# Screening crystals of space group Pnma for a given electronic permittivity

The question is which of 12 crystals of space group Pnma has an electronic permittivity of 4.85, within 0.20. The electronic permittivity was calculated for one candidate at a time, with PBEsol in the unnamed plane-wave code. Earlier calculations provide the band gap for every candidate, as shown in the following table.

\begin{tabular}{lr}
\hline
candidate & band gap (eV) \\
\hline
Lu3NbO7 & 2.8 \\
PbBr2 & 3.1 \\
BaI2 & 3.1 \\
BiBrO & 2.6 \\
RbPbBr3 & 2.7 \\
BaF2 & 7.1 \\
CsPbBr3 & 2.8 \\
YTa3O9 & 2.8 \\
LaYSe3 & 1.7 \\
BaBr2 & 4.1 \\
NaMgF3 & 6.9 \\
BaCl2 & 4.9 \\
\hline
\end{tabular}

Among crystals of space group Pnma, a larger band gap has generally gone together with a lower electronic permittivity in earlier results. The selection here is guided accordingly. Starting with BiBrO, the result is 6.74. The value is too high. Moving to a larger band gap, the next candidate was BaBr2, with 4.1 eV, and it gave 3.85. Since the result is below the target, I chose a crystal with a smaller band gap, namely BaI2 (3.1 eV), which gave 4.61. That is too low, so the next candidate should have a smaller band gap: Lu3NbO7, at 2.8 eV. It gave 4.97. The result agrees with 4.85, which identifies this crystal as the one sought.